## Tuning the density of KTaO3 (cubic perovskite) by biaxial strain in the (001) plane

This run series determines the biaxial strain in the (001) plane at which the density of KTaO3 (cubic perovskite) reaches 7.00 g/cm³, within 0.02 g/cm³. Each run is a PBEsol calculation in VASP 6.6.1. The available settings are limited to -3, -2, -1 and 0 %.

At -1 %, the first run gives 7.12 g/cm³.

The current value is too high. It is known that stretching a crystal usually lowers its density. The search therefore moves to 0 %, which gives 7.01 g/cm³. This meets the tolerance. The workflow ends the search.